This run series determines the thickness of a film with (11-20) faces at which the ionisation energy of Al2SbP (R3m) reaches 4.93 eV, within 0.04 eV. Each run is an LAK calculation in VASP 6.6.1. Structure relaxation was done in a separate step with PBE. Runs are possible only at the following settings: 4.1, 8.3, 12.4 and 16.6 Å.

Run one uses 8.3 Å. It yields 5.33 eV. This value is too high. A single run does not show which direction lowers it. A second run is therefore made at 16.6 Å. It gives 4.91 eV. This value lies within the tolerance. The search is complete after two runs.